Which biaxial strain in the (001) plane gives SrO (rock salt) a minimum direct gap of 3.40 eV, within 0.01 eV? This is found by calculation, with revPBE in FLEUR. The structures had been relaxed beforehand with PBEsol. Runs are possible only at -3, -2, -1 and 0 %.

The search begins at 0 %, which gives 3.46 eV.
-2 % comes next and gives 3.33 eV. The opening run, made at the end of the range, came out too high, which left only one direction to search.
A straight line through the last two runs reaches the target at about -0.9 %. The nearest available setting, -1 %, gives 3.40 eV.
The result is within the tolerance. The search is complete after three runs.